Out of 10 crystals of three elements, we wanted the one whose minimum direct gap is 4.9 eV, give or take 0.2 eV. Each candidate was calculated in turn with PBE+SOC, using SIESTA. For the crystal structures, a relaxation with another method, PBEsol, was done first.

The mean atomic mass of every candidate was known beforehand. Here it is:

```
candidate  structure  mean atomic mass (u)
KAlO2          Fd-3m                 24.52
NaInO2          R-3m                 42.45
In4SeS3           Pm                 79.30
GaInP2         P-4m2                 61.62
Ba3Zr2S7      I4/mmm                 68.24
AlInP2           R3m                 50.94
Bi2SeO2       I4/mmm                105.79
Si2GeO6           C2                 24.98
CsKH2           R-3m                 43.51
Si3GeO8           C2                 23.74
```

Earlier results for crystals of three elements show that those with a higher mean atomic mass mostly have a smaller minimum direct gap. That gives a sensible way to choose which candidate to try.

1. I started with In4SeS3, which gives 1.5 eV.
2. That is too low, so the next candidate should have a lower mean atomic mass: Si3GeO8, with a mean atomic mass of 23.74 u. It gives 4.8 eV.

This is close enough to the target of 4.9 eV, so the search ends here, after two runs.